Calculations with PBEsol in GPAW are used to answer one question: at which pressure does Al2Co (P-3m1) reach a density of 4.817 g/cm³, within 0.010 g/cm³? Not every setting can be computed. The runs are limited to 0, 2, 4 and 8 GPa.

The first run, at 0 GPa, gives 4.671 g/cm³. Here the result is too low. Since pressure raises the density, we can tell where to look rather than guess. The next run uses 4 GPa, and it yields 4.813 g/cm³. That value is near enough to the target, so we stop after two runs.